Which biaxial strain in the (001) plane brings the strain normal to the plane of Fe2OF3 (Cmcm) to 0.38 %, give or take 0.08 %? The answer comes from PET-OMat-S calculations in UPET. At present, the runs are limited to -1, -0.5, +0.5 and +1 %.

The search opens with a run at +1 %, which gives -0.82 %.

So far the result is too low, and a crystal that is stretched in a plane usually gets thinner across it. This points to +0.5 % as the next setting. It gives -0.42 %.

A straight line through the last two runs reaches the target at about -0.50 %. The nearest available setting is -0.5 %, which gives 0.43 %.

That result is close enough to 0.38 %, and the search stops after three runs.